The share of Te replaced by S at which ZnTe (zinc blende) reaches a target volume per atom

This section describes how I searched for the share of Te replaced by S at which the volume per atom of ZnTe (zinc blende) equals 29.1 Å³ within 0.5 Å³, with calculations at the PBE level in GPAW. Only 0, 25, 50, 75 and 100 % can be used as settings.

The first run, at 25 %, gives 26.9 Å³.

Because the result is too low and a single point gives no direction, the next run was at 0 %. It yields 29.3 Å³.

This is within the tolerance of the target, so I stopped the search here.

By interpolation between the runs, the value of exactly 29.1 Å³ corresponds to roughly 2.1 %.